For Ga2AsN (P3m1) we seek the biaxial strain in the (0001) plane that brings its strain normal to the plane to 1.26 %, allowing a tolerance of 0.10 %. The calculations are run with PBEsol in VASP. We are restricted to the settings -2.4, -1.2, +1.2 and +2.4 %, since runs are possible at these and at no others.

At +2.4 % the calculation gives -1.14 %. Our value is too low at this stage. Since a crystal that is stretched in a plane usually gets thinner across it, the next setting to try is +1.2 %, and it gives -0.58 %. From a linear estimate, about -2.7 % should hit the target. The closest available setting is -2.4 %, and its result is 1.27 %. This lies within the tolerance, so we are finished after three runs.